The target is a maximum atomic spin moment of 1.63 μB for Co11Rh (Pmm2), within 0.01 μB. The setting to vary is pressure. Each run uses PBEsol in GPAW 26.7.0. The settings at which a calculation may be performed are restricted to 0, 5, 10, 15 and 20 GPa.

A first calculation at 0 GPa gives 1.72 μB. The first run used a setting at one end of the range. Its result was too high. Only settings on one side remain. The next run uses 5 GPa. It gives 1.70 μB. A linear estimate from the last two runs points to about 22.5 GPa. The run at 20 GPa is the nearest possible. Its value is 1.63 μB. The value is close enough to the target. No further runs are needed.